# InAs (zinc blende): electron affinity against thickness of a film with (110) faces

The thickness of a film with (110) faces is sought at which InAs (zinc blende) has an electron affinity of 4.0 eV, with a tolerance of 0.1 eV. Calculations with PBEsol in GPAW decide the question. Calculations are available only at the following settings: 4.3, 8.6, 12.9 and 17.2 Å.

A first calculation at 17.2 Å returns 4.5 eV. An extreme setting was used first and gave a value above the target. The search is thus confined to the settings on the opposite side, of which 8.6 Å is taken next. It yields 4.1 eV. The deviation from 4.0 eV is within the tolerance. The search is complete after two runs.